For CsPH2O4 (P2_1), the minimum direct gap depends on the biaxial strain in the (001) plane. This search finds the biaxial strain in the (001) plane that gives a minimum direct gap of 7.298 eV, within 0.004 eV. The calculations are done with HSE06 in the unnamed plane-wave code. Before these calculations, the structures had been relaxed with PBEsol. Calculations are restricted to the settings -2.4, -1.6, -0.8 and 0 %.

The search starts at 0 %. The result is 7.253 eV.

With −0.8 %, the second run gives 7.298 eV. It is chosen because the first run, made at the end of the range, gave a value that is too low. Only one side of the range was left to search.

This value lies within the tolerance. The search is complete after two runs.